## Matching a target maximum zone-centre phonon frequency without LO shift within crystals of three elements

We calculate the maximum zone-centre phonon frequency without LO shift of 16 crystals of three elements one by one with PBEsol in the unnamed code until one reaches 213 cm⁻¹ within 10 cm⁻¹.

The table shows the bulk modulus of every candidate, taken from earlier calculations.

```
candidate         bulk modulus (GPa)
Ga3In2P5 (R3m)                    75
Cu3SbTe4 (I-42m)                  58
CoRuSi2 (P4/mmm)                 255
Ti2GaMo (P4/mmm)                 154
ZrTa3C4 (Pmmm)                   316
SrCa2As2 (P-3m1)                  39
Mg4Te3S (Cm)                      39
AlAgTe2 (P3m1)                    58
AlGa4P5 (I-4m2)                   85
Sc6In2O (Fm-3m)                   83
MgNbPt2 (P4/mmm)                 177
PdPtGe (I-4m2)                   182
Ta2Al3Ni (R-3m)                  181
Y4InN5 (R-3m)                    172
NbCo6Mo (P-6m2)                  281
TiAl2Pt (P3m1)                   134
```

Earlier results for crystals of three elements show that those with a higher bulk modulus mostly have a higher maximum zone-centre phonon frequency without LO shift, and this guides the choice. We start with Ti2GaMo, which gives 296 cm⁻¹. Too high. We therefore turn to AlGa4P5, whose bulk modulus is lower at 85 GPa, and obtain 455 cm⁻¹. AlGa4P5 does not follow the rule of thumb: its result moves away from the target. Other factors besides bulk modulus play a part, and we keep searching. To bring the value down, we take SrCa2As2, a crystal with a lower bulk modulus of 39 GPa. The result is 216 cm⁻¹. The result identifies this crystal as the one sought, which completes the search.